To find the biaxial strain in the (0001) plane at which SiO2 (P3_221) had a strain normal to the plane of −0.26 %, within 0.03 %, a series of PBEsol calculations was run in VASP. Only the settings -2, -1, +1 and +2 % were available for the runs.

The first run, at −1 %, gave 0.20 %. The value so far was too high. Since a crystal that is stretched in a plane usually gets thinner across it, the next run used +1 %, which gave −0.12 %. Drawing a straight line through the last two results placed the target near +1.9 %. The closest setting available was +2 %, and it gave −0.26 %. The search was therefore finished, having reached −0.26 % within the tolerance.